## Matching a wanted electron affinity among films that contain thallium

To find which of 10 films that contain thallium reaches an electron affinity of 4.44 eV, to within 0.08 eV, the candidates go through PBE calculations in GPAW one at a time. Earlier calculations give the mean nearest-neighbour distance of each candidate, as listed below.

```
candidate	crystal structure	film	mean nearest-neighbour distance (Å)
Tl2AsP(110)	–	9 Å, P at the surface	2.6599
GaTlTeSe(100)	P4/mbm	8.5 Å	2.7173
TaTlS3(010)	Pnma	7.1 Å	2.4172
TlBr(001)	rock salt	10.2 Å	3.3000
CsTl2I3(110)	–	10 Å, Tl at the surface	3.7584
CsTlBrCl(110)	P4mm	3.4 Å	3.1267
TlAs(110)	zinc blende	9.0 Å	2.7188
TlAgTe(010)	Pnma	4.9 Å	2.8990
TlBiSeS(100)	C2/m	7.5 Å	2.9321
InTlI2(010)	–	12 Å, Tl at the surface	3.3746
```

Earlier results for films that contain thallium show that those with a larger mean nearest-neighbour distance mostly have a smaller electron affinity. This guides the choice of the next candidate.

1. For Tl2AsP(110), the first candidate, the result is 4.57 eV.
2. The result lies above the target. We move to a crystal with a larger mean nearest-neighbour distance, TlAs(110) (2.7188 Å), and get 4.40 eV.

This crystal meets the target, and the search stops here.